Which of 13 crystals that contain arsenic has a density of 6.46 g/cm³? A deviation of up to 0.09 g/cm³ is accepted. The density is computed with PBE in VASP, for one crystal after another.

Each candidate's mean atomic mass is available before the search starts. The values are as follows.

\begin{tabular}{lrr}
\hline
candidate & structure & mean atomic mass (u) \\
\hline
Ba4AlAs & F-43m & 109 \\
AlAs2 & I4/mmm & 59 \\
Ga3As2N & P-3m1 & 62 \\
NbBe3As & Pm-3m & 39 \\
Al3BAs4 & Pmm2 & 49 \\
AsI & P4/mmm & 101 \\
As5S & P-6m2 & 68 \\
AlB3As4 & Amm2 & 45 \\
La2AsN & R-3m & 92 \\
GaAs & Pa-3 & 72 \\
PtAs3 & Cu3Au type & 105 \\
Sc2GaAs3 & R-3m & 64 \\
As4S & Im-3m & 66 \\
\hline
\end{tabular}

Among crystals that contain arsenic, a higher mean atomic mass mostly goes with a higher density. The search uses this to choose the next candidate. The first calculation is for Al3BAs4. The density is 3.87 g/cm³. The value is too low. La2AsN is calculated next, because its mean atomic mass of 92 u is higher. The result is 6.44 g/cm³. The sought crystal has been found. No further candidates are checked.